Selection of a crystal by density among crystals of two elements

Among 13 crystals of two elements, one with a density of 9.28 g/cm³ (tolerance 0.40 g/cm³) is sought. Each candidate is calculated in turn at the PET-OMAD-S level in UPET. Candidates and their known mean atomic masses:

```
candidate    structure  mean atomic mass (u)
AgAu4             Immm                   179
In4Te3            R-3m                   120
AsF3             Fm-3m                    33
Nb3Ga            Pm-3n                    87
SiC          rock salt                    20
BaHg3       Cu3Au type                   185
CuO        zinc blende                    40
Ti3Al5          P4/mmm                    35
CoSb         NiAs type                    90
Al2O3             R-3c                    20
OsSi         CsCl type                   109
InS               Pnnm                    73
InBi            P4/nmm                   162
```

The selection uses a trend from earlier results for crystals of two elements: where the mean atomic mass is higher, the density is mostly higher. The search starts with Al2O3, which gives 3.95 g/cm³. Too low. Moving to a higher mean atomic mass, the next run is CoSb (mean atomic mass 90 u), with a result of 9.23 g/cm³. This meets the target of 9.28 g/cm³, so the search ends with this crystal after two runs.